A screen of crystals of four elements for a chosen minimum direct gap

Goal: a minimum direct gap of 2.6 eV, within 0.1 eV. Candidates: 16 crystals of four elements. Method: PBE in the unnamed plane-wave code, one candidate per run. We already know the formation energy of every candidate from earlier calculations. Here they are.

| candidate | formation energy (eV/atom) |
|---|---|
| LiGaAsCl (I2_12_12_1) | -0.752 |
| AlGa2In3N6 (Cm) | -0.256 |
| HfTiPb2O6 (I4mm) | -2.390 |
| KTlSnF6 (P3m1) | -2.487 |
| CsCa2Nb3O10 (P4/mmm) | -2.769 |
| ZnHgSiS4 (I-4) | -0.556 |
| NaLuTi2O6 (Amm2) | -2.923 |
| SrPbBi4O8 (Amm2) | -1.330 |
| Cd7HgSe2S6 (Cm) | -0.585 |
| KLiTa2O6 (R32) | -2.614 |
| LaGa2BiO6 (P-3m1) | -1.982 |
| Y2Sc2InN5 (C2/m) | -1.327 |
| Sr2ZrHfO6 (Fm-3m) | -3.267 |
| ScAlIn2N4 (P-42m) | -0.627 |
| ZnSn2Te2Se (P3m1) | -0.287 |
| Li2TaNbO6 (R-3) | -2.621 |

For crystals of four elements, a higher formation energy mostly means a smaller minimum direct gap. We use this to choose the next candidate. We calculate ScAlIn2N4 first. It gives 1.5 eV. The result is below the target. Next: a crystal with a lower formation energy, namely SrPbBi4O8 (-1.330 eV/atom). Result: 1.4 eV. The result for SrPbBi4O8 moved away from the target. This goes against the rule of thumb. So formation energy is not all that counts. The search goes on. Since the result is too low, we choose a crystal with a lower formation energy. This is KTlSnF6, at -2.487 eV/atom. Its result is 4.8 eV. From a straight line through the two most recent points, a formation energy of about -1.738 eV/atom is expected to meet the target. Among those left, LaGa2BiO6 (-1.982 eV/atom) is nearest, and its result is 2.6 eV. This crystal meets the target of 2.6 eV. The search ends after four runs.